Using LDA in the unnamed code, we search for the pressure at which the band gap of Li2TaNbO6 (R3) equals 3.46 eV to within 0.01 eV. All crystal structures had first been relaxed with PBEsol, and the calculations were then carried out on those structures. The calculations, however, can be carried out only at 0, 2, 4, 6 and 8 GPa, so any answer has to come from among these settings.

The search opens with a run at 4 GPa, which gives 3.55 eV.

The value is above the target, but from one run alone we cannot tell in which direction to go. A second run at 8 GPa gives 3.63 eV.

Fitting a straight line to the last two points, we expect the target at about -0.5 GPa, so the next run is at 0 GPa, the nearest available setting. It yields 3.46 eV.

That falls within the tolerance, so no further runs are needed, and the search is complete after three runs.